We want the share of As replaced by P at which the formation energy of AlAsO4 (P3_121) reaches −2.4216 eV/atom, within 0.0300 eV/atom, and we find it with PBE calculations in VASP 6.6.1. We can only run calculations at 0, 33.3, 66.7 and 100 %, so those are the settings we have to work with.

The first run, at 100 %, gives −2.6644 eV/atom.

Starting at an end of the range, we get a value that is too low. That leaves one direction to search in. 66.7 % comes next and gives −2.4366 eV/atom.

We are within the tolerance now, so we can stop. In total it takes two runs.